The question for Si (I4_1/amd) is this: at which strain along [110] under uniaxial stress does its Fermi velocity come to 12.81 ×10⁵ m/s, within 0.01 ×10⁵ m/s? Calculations with PBEsol in Elk 10.4.9 will tell us. The only settings at which we can run the calculation are 0, +1.5, +3 and +4.5 %.

Starting at 0 %, we obtain 12.63 ×10⁵ m/s. The first run was made at one end of the range of settings, and its value came out too low. Only settings on one side of it are left to try, so we turn next to +1.5 %, which gives 12.73 ×10⁵ m/s. By a linear estimate from the last two runs, the target should lie at about +2.7 %. The run at +3 %, the nearest setting available, gives 12.81 ×10⁵ m/s. This meets the target of 12.81 ×10⁵ m/s within the tolerance, which brings the search to an end.